We determine the strain along [100] under uniaxial stress at which the mean nearest-neighbour distance of CoIrSi2 (P2_1) reaches 2.361 Å, within 0.002 Å, using PET-OMat-S calculations in UPET 0.3.1. Calculations are available only at -2, -1, 0, +1 and +2 %.

A first run at 0 % returns 2.371 Å. It is known that stretching a crystal usually moves its atoms apart. As the result was too high, the search moved to −1 % and obtained 2.364 Å. The last step moved in the right direction but not far enough, so the next run is at −2 %, further on. It gives 2.356 Å. The search ends unsuccessfully: −2 % and −1 % are neighbours whose results enclose 2.361 Å, yet both miss the tolerance. Interpolating linearly gives about −1.4 %. Of the two, −1 % is closer, at 2.364 Å.